## Finding the biaxial strain in the (001) plane that gives CsCaF3 (cubic perovskite) a chosen band gap

Task: find the biaxial strain in the (001) plane that brings the band gap of CsCaF3 (cubic perovskite) to 6.25 eV. The result may deviate by 0.01 eV. We compute with LDA in GPAW 26.7.0. The structures used here come from a relaxation with PBE. We can run the calculation at 0, +1, +2 and +3 %, and at no other setting.

First run: at +2 %, the value is 6.35 eV. The result exceeds the target. We need a second point to see the trend. At 0 %, the value is 6.54 eV. A straight line through the last two runs reaches the target at about +3.1 %. The nearest available setting is +3 %. It gives 6.25 eV. This is within the tolerance. The search ends.